We require the share of Cd replaced by Zn that brings the mean nearest-neighbour distance of CdO (rock salt) to 2.3460 Å (tolerance 0.0100 Å). Runs were made with Quantum ESPRESSO at the PBEsol level. For this study, calculations are possible at 0, 25, 50, 75 and 100 % and at no other setting.

At 50 % the result is 2.2563 Å.

Too low, and the direction is not yet known, so a second point was taken at 100 %, giving 2.1332 Å.

The last two runs, joined by a straight line, point to about 14 %. The run at 25 %, the nearest available, gives 2.3094 Å.

On a linear estimate the target lies at roughly 9 %, so the next run was at 0 %. It gives 2.3516 Å.

The value falls within tolerance, which concludes the search after four runs.